For Sn3Se4S2 (single layer), the share of Se replaced by O was sought at which the mean nearest-neighbour distance equals 2.311 Å, within 0.020 Å. The answer was obtained from PBE calculations in CP2K 2026.2. Calculations are restricted to the settings 0, 25, 50, 75 and 100 %, and no others can be run.

At 100 %, the first run gave 2.246 Å.

Since the first run already used an extreme setting and its value came out too low, the search could only continue in one direction. The next run was made at 50 %, which gave 2.385 Å.

By a linear estimate through the last two runs, about 77 % would be needed. At 75 %, the nearest setting available, 2.308 Å was obtained.

This agrees with the target of 2.311 Å within the tolerance. In total, three runs were made.